**Looking through crystals of space group R3m that contain arsenic for a target volume per atom**

You wanted to know which of the 10 crystals of space group R3m that contain arsenic has a volume per atom of 26.343 Å³, within 0.400 Å³. Since the volume per atom has to be calculated for one candidate at a time, I ran them one after another with r2SCAN in the unnamed plane-wave code.

The mean atomic mass was known beforehand for all candidates, and I have listed it in the table below.

| candidate | mean atomic mass (u) |
|---|---|
| Ga4InAs4N | 70.74 |
| Al4CoAs4Se | 54.55 |
| Al2In3As5 | 77.30 |
| AlGa4As5 | 68.05 |
| GaBAs2 | 57.59 |
| In4SbAs2P | 95.23 |
| Al4As2PN | 37.84 |
| ZnAlAsS | 49.84 |
| GaInSbAs | 95.31 |
| ZnTlAsSe | 105.91 |

Since earlier results for crystals of space group R3m that contain arsenic show that a higher mean atomic mass mostly comes with a larger volume per atom, I let this guide the choice. I started with Al4As2PN, whose volume per atom came out at 18.947 Å³. Being too low, the result pointed to a crystal with a higher mean atomic mass. That was Al2In3As5, at 77.30 u, with a result of 26.140 Å³. That makes this crystal the one being looked for, and the search stops here.